Our task is to find the strain along [0001] under uniaxial stress that brings the volume per atom of GaAlP2 (P3m1) to 21.198 Å³, within 0.040 Å³. Each trial is a calculation with MACE-MPA-0, run in MACE. Only a fixed set of settings can be run: -1.5, 0, +1.5 and +3 %.

A first calculation at 0 % gives 20.939 Å³. Here the result is too low. Since stretching a crystal usually gives it more volume, we can tell where to look rather than guess. The next run uses +3 %, and it yields 21.306 Å³.

A straight line through the last two runs reaches the target at about +2.1 %. The nearest available setting is +1.5 %, which gives 21.122 Å³. We have now tried +1.5 % and +3 %, which sit next to each other among the settings. Their results lie on either side of 21.198 Å³, but neither is close enough. The best we can report is +1.5 %, with 21.122 Å³. A straight line between the two points meets the target at roughly +2.1 %.